Which of 13 crystals that contain arsenic has a maximum zone-centre phonon frequency without LO shift of 411.3 cm⁻¹, within 10.0 cm⁻¹? The maximum zone-centre phonon frequency without LO shift is calculated with GFN1-xTB in tblite, one candidate at a time.

For reference, the mean nearest-neighbour distance of each candidate, known from previous calculations, is tabulated here.

| candidate | structure | mean nearest-neighbour distance (Å) |
|---|---|---|
| AlGa4As5 | Cm | 2.4686 |
| In3BAs2P2 | Pmm2 | 2.3117 |
| Al3Ga3AsP5 | Pmm2 | 2.4053 |
| AlGa4As4P | R3m | 2.4556 |
| Ga6SbAs5 | P3m1 | 2.5120 |
| GaInAsP3 | P3m1 | 2.3945 |
| AlGa5As6 | Pm | 2.4723 |
| Al3GaIn3As7 | R3m | 2.4800 |
| Al3Ga2BiAs4 | R3m | 2.5069 |
| Al4AsP3 | I-42m | 2.3952 |
| In7As2P3N2 | Imm2 | 2.4517 |
| Al4As3P | Pmm2 | 2.3909 |
| AlGa2BAs4 | P3m1 | 2.3134 |

Among crystals that contain arsenic, earlier results indicate that a larger mean nearest-neighbour distance mostly goes with a lower maximum zone-centre phonon frequency without LO shift. The choice of candidates was guided by this. Starting with AlGa4As4P, a maximum zone-centre phonon frequency without LO shift of 339.0 cm⁻¹ is obtained. Since the result is too low, Al3Ga3AsP5 follows, its mean nearest-neighbour distance being smaller at 2.4053 Å. It gives 401.1 cm⁻¹. A straight line through the last two results puts the target at a mean nearest-neighbour distance of about 2.3970 Å. Of those left, Al4AsP3 comes nearest (2.3952 Å) and gives 392.3 cm⁻¹. Contrary to expectation, Al4AsP3 lies further from the target. So the mean nearest-neighbour distance alone does not decide the outcome, and the search goes on. Since the result is too low, Al4As3P follows, its mean nearest-neighbour distance being smaller at 2.3909 Å. It gives 404.4 cm⁻¹. This crystal is the one sought, and the search ends here.